The task: find the biaxial strain in the (001) plane at which AlGa2SbAs2 (Cm) has a minimum direct gap of 0.652 eV, give or take 0.009 eV. Each trial is an LDA calculation run in CP2K. Only the settings -2, -1, 0, +1 and +2 % are open to us, so we work with these.

We start at 0 %. The result is 0.610 eV. We are below the target and need a second point to find the direction. At +1 %, the result is 0.566 eV. Using a linear estimate through the last two points gives about −1.0 %. The nearest setting is −1 %, and there the value is 0.646 eV. The result falls within the tolerance, so the search is finished after three runs.